Finding a crystal with the wanted degree of spin polarisation near the Fermi level among crystals of space group P6/mmm

Among 8 crystals of space group P6/mmm, we look for a degree of spin polarisation near the Fermi level of 92 %, within 2 %. One candidate at a time, LDA calculations in FLEUR give the degree of spin polarisation near the Fermi level. We relax the crystal structures with PBEsol before these calculations.

The following table gives the mean atomic mass, known in advance, for each candidate.

\begin{tabular}{lr}
\hline
candidate & mean atomic mass (u) \\
\hline
LaCo5 & 72 \\
NdIr3B2 & 124 \\
YCo5 & 64 \\
MnB2 & 26 \\
ErP2 & 76 \\
FeGe & 64 \\
ScCo5 & 57 \\
NiPd & 83 \\
\hline
\end{tabular}

Earlier results for crystals of space group P6/mmm suggest a rule of thumb. If the mean atomic mass is higher, the degree of spin polarisation near the Fermi level is mostly higher as well, and this steers the search.

We start with ScCo5, which gives 55 %. The value falls short, and NiPd (mean atomic mass 83 u, which is higher) comes next, giving 37 %. The result for NiPd moves away from the target, against the rule of thumb, so the mean atomic mass does not decide everything. Since the value is too low, we try NdIr3B2, which has a higher mean atomic mass (124 u). It gives 92 %. This is the crystal we look for, and no further candidates are needed.